**Finding one of the crystals of space group Immm with the wanted density of states near the Fermi level**

Our aim was to identify, among 10 crystals of space group Immm, a crystal with a density of states near the Fermi level of 0.28 states/eV per atom to within 0.02 states/eV per atom. Each candidate's density of states near the Fermi level was calculated in turn with PBEsol in Quantum ESPRESSO 7.5. The structures used here were relaxed beforehand with PBE. For each candidate we already had the mean atomic mass, as shown in the following table.

| candidate | mean atomic mass (u) |
|---|---|
| Zr2NbO6 | 41.26 |
| ZrNb2N3 | 53.18 |
| Al2Cu | 39.17 |
| RhRu2 | 101.68 |
| PtRu2 | 132.41 |
| TaNb2N3 | 68.13 |
| GaSb | 95.74 |
| Nb2MoN3 | 53.96 |
| Al6Co | 31.55 |
| Na2CuO2 | 28.30 |

For crystals of space group Immm, previous results indicate that the density of states near the Fermi level tends to be higher where the mean atomic mass is higher, and the choice of the next candidate followed this trend.

For RhRu2, the first candidate, the density of states near the Fermi level turned out to be 1.11 states/eV per atom.

This is too high, so we turned next to a crystal with a lower mean atomic mass, namely Na2CuO2, whose mean atomic mass is 28.30 u. It gave 0.29 states/eV per atom.

With this result the sought crystal had been found, and no further candidates were examined.